Which of these 12 crystals of space group R-3m reaches a density of 7.655 g/cm³ (within 0.300 g/cm³)? We check one candidate after another with MACE-MPA-0 calculations in MACE.

The table below gives the mean atomic mass of each candidate, which is known beforehand.

| candidate | mean atomic mass (u) |
|---|---|
| CrAl2FeCo4 | 49.7 |
| Ni4CuAuSn2 | 91.6 |
| Li4HgP2 | 41.5 |
| Pd4Mo | 104.3 |
| Ba2In2HgO6 | 72.8 |
| NiAu | 127.8 |
| GaInN2 | 53.1 |
| MoB2 | 39.2 |
| Hf3V2N5 | 70.7 |
| Mg2GaIn3O8 | 42.2 |
| CaLu2ZrCu4 | 91.9 |
| Al4Cu | 34.3 |

In earlier results for crystals of space group R-3m, the crystals with a higher density were mostly the ones with a higher mean atomic mass, so we use the mean atomic mass to guide the search.

We start with Pd4Mo, which gives 11.277 g/cm³. That is too high. The next candidate, Hf3V2N5, has a lower mean atomic mass (70.7 u) and gives 11.159 g/cm³. The result is above the target, so we move to a lower mean atomic mass and try Li4HgP2, at 41.5 u. It gives 3.580 g/cm³. A straight line through the last two results puts the target at a mean atomic mass of about 57.2 u. Of the candidates left, GaInN2 comes nearest (53.1 u), and it gives 7.807 g/cm³. This crystal meets the target of 7.655 g/cm³ within the tolerance, and the search ends.